Among 12 films with (110) faces, we look for an ionisation energy of 7.595 eV within 0.100 eV. Candidates are run one after another with LDA in VASP 6.6.1.

For each candidate, the band gap from earlier calculations is as follows.

<table>
<tr><th>candidate</th><th>crystal structure</th><th>film</th><th>band gap (eV)</th></tr>
<tr><td>ZrO2(110)</td><td>I4_1/amd</td><td>4.2 Å</td><td>2.75</td></tr>
<tr><td>MgO(110)</td><td>zinc blende</td><td>9.6 Å</td><td>2.95</td></tr>
<tr><td>Mg3ZnS4(110)</td><td>P4/mmm</td><td>10.2 Å</td><td>1.41</td></tr>
<tr><td>IrSbS(110)</td><td>Pmn2_1</td><td>12.1 Å</td><td>0.30</td></tr>
<tr><td>SrF2(110)</td><td>fluorite</td><td>8.0 Å</td><td>5.76</td></tr>
<tr><td>Ge(110)</td><td>Ia-3</td><td>4.9 Å, H-capped</td><td>1.39</td></tr>
<tr><td>CsKO(110)</td><td>half-Heusler</td><td>4.7 Å</td><td>1.15</td></tr>
<tr><td>ZnSe(110)</td><td>zinc blende</td><td>11.8 Å</td><td>1.70</td></tr>
<tr><td>GaN(110)</td><td>–</td><td>8 Å, Ga at the surface</td><td>1.60</td></tr>
<tr><td>ZrSiO4(110)</td><td>I4_1/amd</td><td>7.0 Å</td><td>4.22</td></tr>
<tr><td>CsCl(110)</td><td>CsCl type</td><td>11.2 Å</td><td>4.54</td></tr>
<tr><td>Si2N2O(110)</td><td>–</td><td>14 Å, N at the surface</td><td>3.70</td></tr>
</table>

Guiding the search is a trend seen earlier in films with (110) faces, whose members with a larger band gap mostly show a higher ionisation energy.

We start with Ge(110), which gives 4.971 eV. With the result too low, we turn to ZrSiO4(110), which has a larger band gap (4.22 eV). Result: 8.078 eV. A straight line through the last two results puts the target at a band gap of about 3.78 eV. Of the candidates left, Si2N2O(110) comes nearest with 3.70 eV, and it gives 6.964 eV. The search ends without a match. Going by the results so far and the rule that guided the search, the wanted crystal should have a band gap between 3.70 eV and 4.22 eV, but none of the untried candidates falls in that range. The closest result came from ZrSiO4(110), at 8.078 eV.